The aim is to find the biaxial strain in the (100) plane at which the volume per atom of BaFeCoAs2 (I-4m2) reaches 20.187 Å³, within 0.070 Å³. This is determined with PBE calculations in VASP. Runs are available at -2.4, -1.2, 0, +1.2 and +2.4 % and at no intermediate or further settings.

Starting at 0 %, the calculated value is 19.847 Å³. It is known that stretching a crystal usually gives it more volume. With the current value too low, this points to +2.4 % as the next setting. The run gave 20.517 Å³.

The straight line through the two most recent results crosses the target at about +1.2 %. At +1.2 %, the nearest setting available, the result is 20.182 Å³. This meets the target within the tolerance. The search stops here, with three runs made in total.